Tuning the mean nearest-neighbour distance of SiGe2Pb (P-4m2) by strain along [100] under uniaxial stress

We ask at which strain along [100] under uniaxial stress the mean nearest-neighbour distance of SiGe2Pb (P-4m2) reaches 2.507 Å, within 0.001 Å, and answer with PBEsol calculations in Quantum ESPRESSO. Runs are available at -1.2, 0, +1.2 and +2.4 % and at no other setting.

The first run, at −1.2 %, gives 2.501 Å.

The value so far is too low. Since stretching a crystal usually moves its atoms apart, the search moves to 0 %, which gives 2.507 Å.

That meets the target of 2.507 Å within the tolerance, and the search stops after two runs.